## Which of the crystals of space group R-3m that contain chlorine has the required volume per atom

Among 11 crystals of space group R-3m that contain chlorine, we want the one whose volume per atom lies within 0.5 Å³ of 21.7 Å³. We calculate the volume per atom for one candidate at a time with PBE+D3(BJ), using GPAW. For each candidate the mean atomic mass is known in advance. The values are as follows.

```
candidate  mean atomic mass (u)
CuCl2                     44.82
YCl                       62.18
NiCl2                     43.20
BaHgCl2F2                 74.47
CdCl2                     61.10
Cd2I3Cl                  106.83
ZrCl                      63.34
LiICl2                    51.19
MgCl2                     31.74
BaCdCl2F2                 59.77
ZnCl2                     45.43
```

In earlier results for crystals of space group R-3m that contain chlorine, candidates with a higher mean atomic mass mostly showed a larger volume per atom. That trend guides the selection here.

1. The calculation for Cd2I3Cl, our first candidate, returns 33.5 Å³.
2. Too high. We move to a crystal with a lower mean atomic mass, namely LiICl2 (51.19 u), which gives 31.0 Å³.
3. Since the value is too high, the next choice is MgCl2, whose mean atomic mass of 31.74 u is lower. It yields 22.0 Å³.

This crystal meets the target of 21.7 Å³ within the tolerance, so it is the one we were looking for, found after three runs.